The task is to find the pressure that gives Ga2TeS (P4/mmm) a lattice parameter c of 5.5086 Å, to within 0.0050 Å. The lattice parameter c is calculated with r2SCAN in VASP. The settings open to calculation are 0, 1, 2, 3 and 4 GPa.

The search starts at 0 GPa, where the value is 5.5903 Å. At this stage the value is too high. Because pressure usually shortens the lattice parameters, the search moves to 2 GPa. The result is 5.5339 Å. By a linear estimate, the target lies at about 2.9 GPa. The closest setting we can use is 3 GPa, which gives 5.5097 Å. With this result the target is met within the tolerance. In total the search took three runs.